### On the change in volume per atom of vanadium-doped crystals and the choice of a crystal with a set value

To find which of 8 vanadium-doped crystals reaches a change in volume per atom of -0.360 % to within 0.050 %, candidates were calculated in turn using LDA as implemented in the unnamed plane-wave code. Values of the distance to the site's neighbours from earlier calculations are available for all candidates and are given in the table.

| candidate | crystal structure | defect | mean distance to neighbours (Å) |
|---|---|---|---|
| WMo2C3 | P-6m2 | V-doped, cell of 24 atoms | 2.15 |
| Nb3Sb | P4_2/mmc | V-doped, −2.4% biaxial strain in the (001) plane, cell of 32 atoms | 2.98 |
| Ti | P6/mmm | V-doped, cell of 36 atoms | 2.77 |
| Ta2NbN3 | R32 | V-doped, cell of 24 atoms | 2.17 |
| NbCr2 | cubic Laves | V-doped, cell of 24 atoms | 2.82 |
| SiGe2Sn | P3m1 | V-doped, +2% biaxial strain in the (0001) plane, cell of 36 atoms | 2.41 |
| TiTaNbC3 | P3m1 | V-doped, cell of 24 atoms | 2.14 |
| Hf3TaNb2N6 | P3m1 | V-doped, cell of 48 atoms | 2.15 |

Earlier results for vanadium-doped crystals show that those with a larger distance to the site's neighbours mostly have a larger change in volume per atom, and this trend guided the choice.

The initial candidate, V-doped TiTaNbC3, has a calculated change in volume per atom of -1.600 %. The value being too low, the search turns to V-doped NbCr2, which has a larger distance to the site's neighbours (2.82 Å). Its calculated value is -1.260 %. The result lies below the target, and the search moves to a larger distance to the site's neighbours. For V-doped Nb3Sb (2.98 Å) the calculation yields -0.359 %. This crystal is therefore the one that was sought, and the search ended there.